The question is at which biaxial strain in the (0001) plane the band gap of WS2 (P6_3/mmc) reaches 0.926 eV. A tolerance of 0.020 eV is allowed. Calculations with LDA in GPAW 26.7.0 answer it. The available settings are -3, -1.5, 0, +1.5 and +3 %. No others can be used.

First run: at 0 %, the value is 0.822 eV.
Too low. A single run cannot show the direction. The next run is at -3 %. It yields 0.923 eV.
This is close enough. The search is complete after two runs.